The aim is to find, among 12 crystals that contain tin, one with a mean nearest-neighbour distance of 2.4262 Å (tolerance 0.0300 Å). Candidates are calculated one by one using LDA in SIESTA. The table below gives the known mean atomic mass for every candidate.

```
candidate               mean atomic mass (u)
Ba2TiSnO6 (Fm-3m)                         54
InAg5AuSn (I2_12_12_1)                   121
GeSnTeS (Amm2)                            88
MgSn5O6 (P4mm)                            59
In5Ag3Sn3Sb (Amm2)                       115
Au5Sn (R32)                              184
NaSnAs (P6_3mc)                           72
TiSnS4 (Imma)                             49
Li8SnO6 (R-3)                             18
Zr3Ge2Sn3C4 (P3m1)                        69
Ni4CuAgSn2 (P4/mmm)                       80
Ti3Sn (P6_3/mmc)                          66
```

Among crystals that contain tin, a higher mean atomic mass has mostly gone with a larger mean nearest-neighbour distance in earlier results. The search used this as a guide.

1. First candidate: In5Ag3Sn3Sb, 2.8356 Å.
2. The value is above the target, so Ti3Sn is chosen for its lower mean atomic mass of 66 u. Its result is 2.8527 Å.
3. The rule of thumb fails for Ti3Sn: its result is further from the target than before. Mean atomic mass therefore cannot be the only factor, and the search continues. As the result exceeds the target, the next candidate has a lower mean atomic mass. Li8SnO6 (18 u) yields 1.9064 Å.
4. Draw a straight line through the last two results. It reaches the target near a mean atomic mass of 44 u. The closest remaining candidate is TiSnS4 (49 u), and it gives 2.4439 Å.

As this is close enough to the target of 2.4262 Å, no further crystals were examined.